Selecting from selenium-doped crystals by change in volume per atom

Which of 13 selenium-doped crystals has a change in volume per atom of -0.8 %, within 0.2 %? We calculate the change in volume per atom for one candidate at a time, with PET-MAD-S 1.6 in UPET. The table below shows the distance to the site's neighbours for each candidate, taken from earlier calculations.

| candidate | crystal structure | defect | mean distance to neighbours (Å) |
|---|---|---|---|
| HfTi2CN2 | I4/mmm | Se-doped, cell of 30 atoms | 2.4690 |
| Mg2AsH | P4/mmm | Se-doped, cell of 32 atoms | 2.8684 |
| GaIn2Sb3 | Imm2 | Se-doped, cell of 30 atoms | 2.7441 |
| ZnCd3S4 | P-43m | Se-doped, cell of 32 atoms | 2.5821 |
| ZrTe | WC type | Se-doped, cell of 36 atoms | 2.8408 |
| Cs2TeI6 | Fm-3m | Se-doped, cell of 36 atoms | 2.8417 |
| Ti2P | P-62m | Se-doped, cell of 27 atoms | 2.6694 |
| ScS | R-3m | Se-doped, +3% biaxial strain in the (111) plane, cell of 32 atoms | 2.7274 |
| Ga3AsPN | P3m1 | Se-doped, cell of 24 atoms | 2.4796 |
| VRuN | I-4m2 | Se-doped, cell of 30 atoms | 2.3986 |
| Y2AsBr3 | P4/mmm | Se-doped, cell of 24 atoms | 2.9635 |
| AlGa3Sb2As2 | P3m1 | Se-doped, cell of 32 atoms | 2.6117 |
| Al2Ga3As2P3 | Cm | Se-doped, cell of 30 atoms | 2.5298 |

The choice follows a trend from earlier results for selenium-doped crystals: a larger distance to the site's neighbours mostly comes with a smaller change in volume per atom.

Se-doped Ga3AsPN goes first. It gives 2.2 %. The result lies above the target. The next candidate needs a larger distance to the site's neighbours. We take Se-doped GaIn2Sb3 (2.7441 Å) and get -0.5 %. We need a lower value, so we move to a larger distance to the site's neighbours. Se-doped ZrTe has 2.8408 Å and gives -0.9 %. This is within the tolerance of the target, and the search stops after three runs.